## NaCl (rock salt): mean nearest-neighbour distance against share of Cl replaced by Br

At what share of Cl replaced by Br does the mean nearest-neighbour distance of NaCl (rock salt) equal 2.8212 Å to within 0.0090 Å? This is determined by PBEsol calculations in VASP 6.6.1. The set of permitted settings is restricted to 0, 25, 50, 75 and 100 %.

A first calculation at 50 % returns 2.8812 Å. The value is above the target. To find which way the setting must move, a second run is made at 75 %, which gives 2.9218 Å. The previous step went the wrong way. Reversing direction, a run at 25 % gives 2.8415 Å. The last step fell short of the target. A run further along, at 0 %, yields 2.7969 Å. The search ends without a setting within the tolerance. The neighbouring settings 0 % and 25 % give results on either side of 2.8212 Å. The nearest result is that of 25 %, 2.8415 Å. A straight line between the two results gives the target at approximately 14 %.